The density of CoNiGe2 (Pmn2_1) was to be brought to 8.238 g/cm³, within 0.010 g/cm³, by choosing the biaxial strain in the (001) plane. Each run used PBE in VASP. Runs were possible only at -2, -1, 0, +1 and +2 %.

The first run, at -1 %, gave 8.170 g/cm³. The value so far was too low. Since stretching a crystal usually lowers its density, the next run used -2 %, which gave 8.242 g/cm³. This was close enough to 8.238 g/cm³ to end the search. In total it took two runs.